**A search among crystals that contain gallium for a crystal with a given volume per atom**

The question is which of 9 crystals that contain gallium has a volume per atom of 12.878 Å³, within 0.500 Å³. We calculate the volume per atom for one candidate at a time, with SevenNet-l3i5 in SevenNet 0.13.0.

The following table gives the known mean atomic mass of the candidates.

\begin{tabular}{lrr}
\hline
candidate & structure & mean atomic mass (u) \\
\hline
GaCuO2 & P3m1 & 41.3 \\
YAlGa2N4 & P-42m & 38.9 \\
MnGaFe2 & Heusler & 59.1 \\
Ga2AsN & Pmn2\_1 & 57.1 \\
YGaTl & P-62m & 121.0 \\
GaInBi2O6 & P-3m1 & 69.8 \\
Ga3InCu4O8 & P-3m1 & 44.1 \\
ScGaO3 & P6\_3/mmc & 32.5 \\
GaIn2Sb3 & P3m1 & 110.8 \\
\hline
\end{tabular}

For crystals that contain gallium, earlier results indicate that the volume per atom is mostly larger when the mean atomic mass is higher. The next candidate is chosen with this in mind.

We start with GaIn2Sb3 and obtain a volume per atom of 34.469 Å³. Since we are above the target, we move to a lower mean atomic mass. ScGaO3, at 32.5 u, gives 11.345 Å³. Linear estimate from the last two points: a mean atomic mass of about 37.7 u. The closest remaining candidate is YAlGa2N4, at 38.9 u, and it yields 13.174 Å³. Hence this crystal is the one we set out to find, and the search ends.